On the minimum direct gap of crystals that contain sulfur and the search for a target value

A crystal with a minimum direct gap of 1.8 eV within 0.1 eV is sought among 12 crystals that contain sulfur. The calculations, performed one candidate at a time, employ optB86b-vdW in VASP. Prior to these calculations, all structures had been relaxed using PBEsol.

Known values of mean atomic mass for the candidates are given below.

```
candidate   structure  mean atomic mass (u)
Ba2SO            R-3m                  80.7
ZnCd4Se2S3       Imm2                  76.9
Mg2SeS           Pmmn                  39.9
Ge2TeS             Cm                  76.2
LiCuS2           Pnnm                  33.7
GePbSeS3           P1                  75.8
PbS         rock salt                 119.6
Pb4Se3S          Pmmm                 137.2
MgCu2SnS4         I-4                  49.8
BaCaS2           R-3m                  60.4
BeSO4             I-4                  17.5
BaTiS4           C2/c                  52.2
```

Among crystals that contain sulfur, previous calculations indicate that a higher mean atomic mass generally accompanies a smaller minimum direct gap, and the selection is made accordingly.

The initial candidate, Pb4Se3S, returns a minimum direct gap of 0.2 eV. The result being too low, the search proceeds to PbS, whose mean atomic mass of 119.6 u is lower. It returns 0.3 eV. This result is too low, so a crystal with a lower mean atomic mass is chosen next: Ba2SO, with a mean atomic mass of 80.7 u. It gives 2.1 eV. Based on the results obtained so far and the rule guiding the search, the desired crystal would be expected to have a mean atomic mass between 80.7 u and 119.6 u. None of the remaining candidates falls within this interval, so the search concludes without a match after three runs. The closest result was that of Ba2SO, at 2.1 eV.